**The pressure at which GeSn2C (P-4m2) reaches a chosen mean nearest-neighbour distance**

The mean nearest-neighbour distance of GeSn2C (P-4m2) depends on the pressure, and the task is to find the setting at which it equals 2.345 Å within 0.003 Å. All calculations use r2SCAN in GPAW 26.7.0. The calculations are possible at the settings 0, 1.5, 3 and 6 GPa and at no others.

Starting at 0 GPa, the calculation returns 2.359 Å. Pressure usually brings the atoms closer together, as is known from physics. With the current value too high, this fixes the side on which the next setting lies, and 1.5 GPa was therefore run. Its result was 2.344 Å. This is close enough to the target to end the search, which took two runs in total.